A target mean nearest-neighbour distance among crystals that contain titanium

Which of 9 crystals that contain titanium has a mean nearest-neighbour distance of 1.95 Å, within 0.02 Å? The mean nearest-neighbour distance is calculated for one candidate at a time with LDA in the unnamed code.

The candidates and their known mean atomic masses:

| candidate | structure | mean atomic mass (u) |
|---|---|---|
| Ti4Ge3C | P-43m | 52.67 |
| TiVPb2O6 | Pmm2 | 60.92 |
| Ti2CuIr | P2_1/m | 87.88 |
| Sr2TiRuO6 | P4/mmm | 42.02 |
| TiFe2 | P6_3/mmc | 53.19 |
| TiTaRu2 | P2/m | 107.74 |
| BaTiAl2O6 | R32 | 33.52 |
| TiVO3 | R3c | 29.36 |
| LiTi2O4 | spinel | 23.81 |

Earlier results for crystals that contain titanium show that those with a higher mean atomic mass mostly have a larger mean nearest-neighbour distance. This guides the choice.

The first candidate is Sr2TiRuO6, with a mean nearest-neighbour distance of 2.07 Å. To bring the value down, the next choice has a lower mean atomic mass: TiVO3, with 29.36 u, giving 1.95 Å. This is the crystal the search was looking for. It took two runs.